Mean nearest-neighbour distance across crystals that contain sulfur: locating a target value

Which of 14 crystals that contain sulfur reaches a mean nearest-neighbour distance of 2.57 Å, to within 0.02 Å? Candidates are calculated in turn with PBEsol in VASP 6.6.1. Known values of mean atomic mass for the candidates are as follows.

| candidate | structure | mean atomic mass (u) |
|---|---|---|
| Ca2Zn2S3O | Pmm2 | 40.39 |
| Sr3Sc2S6 | I4/mmm | 49.56 |
| In2BiSbSe2S2 | Cm | 97.81 |
| OsAsS | P2_1/c | 99.07 |
| Ba4BiPS | I4mm | 117.33 |
| CdHg3S4 | Pm-3m | 105.30 |
| Zn3Cd3SeS5 | Cm | 64.39 |
| LiGaTeS | R3m | 59.08 |
| Mg3CdSe2S2 | Pm | 50.92 |
| Mg2AlCuS4 | I-42m | 33.42 |
| Mg7Se6S | Imm2 | 48.29 |
| LiInS2 | Pmmm | 46.47 |
| CdPb4S5 | P-6m2 | 110.15 |
| MgCr2S4 | spinel | 36.65 |

Earlier results show a trend among crystals that contain sulfur: the mean atomic mass and the mean nearest-neighbour distance mostly rise together, so a higher mean atomic mass points to a larger mean nearest-neighbour distance. The candidates are chosen accordingly. The first candidate is Ba4BiPS, with a mean nearest-neighbour distance of 3.07 Å. Since the result exceeds the target, the next choice is Sr3Sc2S6, whose mean atomic mass of 49.56 u is lower. It yields 2.56 Å. This is the crystal that matches 2.57 Å, found after two runs.